You vary the strain along [100] under uniaxial stress for Si5SnC4 (Cm) until its uniaxial stress comes to -0.947 GPa within 0.200 GPa. The calculations run in UPET with PET-OMat-S. For this task, you pick your runs from -2, -1, +1 and +2 % and from nothing else.

You start at +1 % and obtain 0.463 GPa. The current value is too high. From physics we know that more stretching needs more tensile stress, so -2 % is the sensible next choice. It yields -2.127 GPa. The last two runs, joined by a straight line, suggest about -0.6 %. The closest available choice is -1 %, and it yields -0.976 GPa. That meets the target within the tolerance. The search ends here, after three runs.